**A worked example: biaxial strain in the (001) plane and the band gap of ZrHfO4 (P-4m2)**

For ZrHfO4 (P-4m2), we look for the biaxial strain in the (001) plane that gives a band gap of 3.871 eV (within 0.030 eV). Calculations with PBE in VASP will tell us. Our choice is limited to 0, +1, +2 and +3 %. Any other setting is outside what we can compute.

Our starting point is 0 %. There the value is 4.259 eV. The first run sat at the edge of the available settings. Its result was too high, so every remaining candidate lies on one side. We try +1 % and get 4.061 eV. Fit a straight line to the last two points. The target falls at roughly +2.0 %. So we run at +2 %, the nearest setting. We get 3.866 eV. That is within the tolerance, so the search ends.

The runs above are summarised below. Read the table from top to bottom to follow the order of work.

```
strain (%)  band gap (eV)
0                   4.259
1                   4.061
2                   3.866
```